Goal: a volume per atom of 21.79 Å³ (within 0.07 Å³) for Ga2TeS (P4/mmm), to be reached by adjusting the pressure. All runs used PET-OMat-S in UPET 0.3.1. We could run the calculations at 0, 1, 2 and 4 GPa, and at no other settings.

The series began at 0 GPa, with a result of 22.58 Å³. Since the value was too high and pressure lowers the volume per atom, the setting was moved to 1 GPa. That run gave 22.12 Å³. A straight line through the last two runs reached the target at about 1.7 GPa. The nearest available setting was 2 GPa, which gave 21.78 Å³. The result lay within the tolerance, so the search stopped there.